# Finding the biaxial strain in the (0001) plane that gives In2Se3 (P-3m1) a chosen mean nearest-neighbour distance

At which biaxial strain in the (0001) plane does the mean nearest-neighbour distance of In2Se3 (P-3m1) reach 2.6880 Å, within 0.0030 Å? Calculations with PBE+D3(BJ) in VASP answer this. Only the settings -3, -1.5, 0, +1.5 and +3 % are available for runs.

Starting at +3 %, the calculation gives 2.7492 Å. It is known that stretching a crystal usually moves its atoms apart. As the value obtained so far is too high, the search moves to +1.5 %, and the result there is 2.7330 Å.

Drawing a straight line through the two latest points puts the target at roughly -2.7 %. At -3 %, the nearest available setting, the result is 2.6895 Å. The result lies within the tolerance, and the search stops here.